At which share of Ni replaced by Pd does the lattice parameter b of FeNiB2 (Pmn2_1) reach 5.39 Å, within 0.02 Å? We answer this with MACE-MPA-0 calculations in MACE 0.3.16. We can only run the calculations at 0, 25, 75 and 100 %.

We start at 100 %. The result is 5.82 Å. After a first run at the end of the range that came out too high, only one direction is left. 75 % gives 5.73 Å.

Right direction, but too short. We continue to 25 % and get 5.48 Å. A straight line through the last two runs reaches the target near 7 %. The closest available setting is 0 %, which gives 5.39 Å. This lies within the tolerance of the target. The search took four runs.

The table below lists all runs in the order they were made.

```
share replaced (%)  b (Å)
100                  5.82
75                   5.73
25                   5.48
0                    5.39
```